The share of Mg replaced by Cd is sought at which Mg3As2 (Pn-3m) has a volume per atom of 26.77 Å³ (tolerance 0.20 Å³). Runs are done with PET-OMat-S in UPET. Only 0, 16.7, 50, 83.3 and 100 % are available as settings for the runs.

At 0 %, the first calculation yields 24.07 Å³. With 16.7 %, the next run gives 24.54 Å³. This follows from the first run, which used the outermost setting and returned a value that was too low, so only one side of the range was left to search. By a linear estimate the target lies at about 96 %. The nearest setting, 100 %, is run next and gives 27.21 Å³. A straight line through the two latest points meets the target near 86 %, so 83.3 % is chosen. Result: 26.74 Å³. That meets the target of 26.77 Å³ within the set tolerance, so no further runs are needed.